This search concerns Y2Sc2Si3 (P-6m2). We want the thickness of a film with (11-20) faces at which its mean nearest-neighbour distance is 2.6595 Å, within 0.0005 Å. All runs use r2SCAN in the unnamed plane-wave code. You can run the calculation at 4.7, 7.1, 9.4 and 11.8 Å, but at no other setting.

The first run is at 11.8 Å. It gives 2.6585 Å.

The first setting was at the edge of the range. Its result is too low. The remaining settings all lie on one side of it. Next comes 7.1 Å, which gives 2.6623 Å.

Between 7.1 Å and 11.8 Å the target must be crossed. So the next run is at 9.4 Å. This gives 2.6597 Å.

We are close enough to 2.6595 Å now, so we stop. In total we made three runs.